### Tuning the volume per atom of AlN (NiAs type) by strain along [11-20] under uniaxial stress

This search looks for the strain along [11-20] under uniaxial stress at which AlN (NiAs type) has a volume per atom of 8.457 Å³, within 0.007 Å³. Each run uses PBEsol in VASP. Runs are available only at -0.75, 0, +0.75 and +1.5 %.

Run one is at +1.5 % and gives 8.551 Å³. So far the result is too high. Because stretching a crystal usually gives it more volume, the search moved to +0.75 %. That run gave 8.502 Å³.

A straight line through the last two results meets the target near +0.06 %. The run at 0 % gives 8.453 Å³. This is within the tolerance of the target, so the search stops.